We want to find the biaxial strain in the (001) plane that brings the density of Al5NiAg2 (Pmm2) to 5.627 g/cm³, with a tolerance of 0.003 g/cm³, using PBEsol calculations in VASP 6.6.1. The setting cannot be varied freely here, because results can be obtained at -2.4, -1.2, 0, +1.2 and +2.4 % and at no other values.

Starting at 0 %, we find 5.584 g/cm³. So far the value is too low. Since stretching a crystal usually lowers its density, the next setting should lie on the side that corrects this, and we therefore try -1.2 %, which gives 5.627 g/cm³. The result lies within the tolerance, and the search for 5.627 g/cm³ is complete after two runs.